Selecting from crystals of space group P-62m a crystal of given formation energy

The task is to find one of 12 crystals of space group P-62m whose formation energy is -0.5901 eV/atom, within 0.0400 eV/atom. The formation energy is obtained from calculations with rev-vdW-DF2 in VASP 6.6.1, made for a single candidate at a time.

The volume per atom of each candidate is already known from earlier calculations and is listed in the following table.

| candidate | volume per atom (Å³) |
|---|---|
| B6AsN5 | 10.286 |
| ScBN2 | 10.692 |
| B6PN5 | 10.008 |
| Mo6As5P | 15.924 |
| GaInN2 | 17.477 |
| BSbN2 | 12.226 |
| B6P5N | 15.708 |
| AlBN2 | 11.121 |
| InBN2 | 12.422 |
| GaPN2 | 12.086 |
| GaBN2 | 11.500 |
| Ga5BN6 | 12.831 |

The candidates are chosen with a rule drawn from earlier results for crystals of space group P-62m, in which those with a larger volume per atom have mostly shown a higher formation energy.

We begin with B6AsN5, for which the calculation gives -0.7212 eV/atom.

Being too low, this points towards a larger volume per atom. The candidate AlBN2, with a volume per atom of 11.121 Å³, gives -1.0274 eV/atom.

That AlBN2 moves the result away from the target runs against the rule of thumb and indicates that more than the volume per atom is involved. The search continues from here. Since the result falls short of the target, we turn to a larger volume per atom and take InBN2, with 12.422 Å³, which gives -0.1440 eV/atom.

Taking the last two results as lying on a straight line, one expects the target near a volume per atom of 11.765 Å³. We therefore calculate GaBN2, whose volume per atom of 11.500 Å³ is the closest left, and obtain -0.6119 eV/atom.

The value lies within the tolerance, so this is the crystal the search was meant to find.